Calculations with AM05 in SIESTA 5.4.2 are used to determine the strain along [0001] under uniaxial stress at which GeSn2C (P3m1) has a Fermi velocity of 3.88 ×10⁵ m/s, within 0.01 ×10⁵ m/s. Calculations are available only at -1, 0, +1 and +2 %, so the question can be answered only for these settings.

The first run, at 0 %, gives 3.92 ×10⁵ m/s. A second run at +2 % serves to find the direction, as the first value is too high. This run yields 4.09 ×10⁵ m/s. Reversing direction after the wrong step, the next run is made at -1 % and yields 3.88 ×10⁵ m/s. Since the target of 3.88 ×10⁵ m/s is met within the tolerance, the search stops here.